This entry records a search for the biaxial strain in the (001) plane at which TiVFe2 (P4/mmm) has a volume per atom of 12.271 Å³, to within 0.030 Å³. All runs use MACE-MPA-0 in MACE. It should be recorded that runs were possible at -1, 0, +1 and +2 % and at no other settings.

A first calculation was made at 0 %. It gave 12.357 Å³. It is known that stretching a crystal usually gives it more volume. As the present value is too high, the search moved to -1 %, which gave 12.215 Å³. The target of 12.271 Å³ is bracketed by the results for -1 % and 0 %, which are neighbours among the available settings. Both miss the tolerance, so no setting is accepted. The result for -1 % is the closest, at 12.215 Å³. By linear interpolation the target would be reached at about -0.6 %.